Searching crystals that contain titanium for a target density of states near the Fermi level

We look for a crystal among 14 crystals that contain titanium whose density of states near the Fermi level is 1.08 states/eV per atom, to within 0.03 states/eV per atom. Candidates are calculated one by one with PBEsol in Quantum ESPRESSO.

Earlier calculations give the mean nearest-neighbour distance for every candidate, as shown in the following table.

| candidate | structure | mean nearest-neighbour distance (Å) |
|---|---|---|
| LiTiS2 | P-3m1 | 2.464 |
| Hf2TiWC4 | C2/m | 2.199 |
| ScTi6Nb | P-6m2 | 2.868 |
| ZrTi2VSi4 | Pmmm | 2.570 |
| Zr2Ti2MoC5 | R3m | 2.203 |
| TiW3C2N2 | P3m1 | 2.156 |
| TiCu | R-3m | 2.656 |
| TiAlMoC | P6_3mc | 2.259 |
| Hf2TiCN2 | P3m1 | 2.199 |
| Ti3Zn | Cu3Au type | 2.799 |
| Ti2HC | R-3m | 2.112 |
| Zr2TiN3 | P-3m1 | 2.206 |
| TiInNi2 | Heusler | 2.611 |
| TiAl2Pt3 | P-3m1 | 2.585 |

Among crystals that contain titanium, a larger mean nearest-neighbour distance has mostly gone with a higher density of states near the Fermi level in earlier results. We use this to pick the next candidate.

First we calculate LiTiS2, which gives 0.49 states/eV per atom. The value lies below the target. The next candidate, ScTi6Nb, has a larger mean nearest-neighbour distance of 2.868 Å and yields 1.12 states/eV per atom. A linear estimate from the last two results points to a mean nearest-neighbour distance of about 2.842 Å. The closest candidate left is Ti3Zn, at 2.799 Å. It gives 1.08 states/eV per atom. This crystal meets the target of 1.08 states/eV per atom, and the search stops after three runs.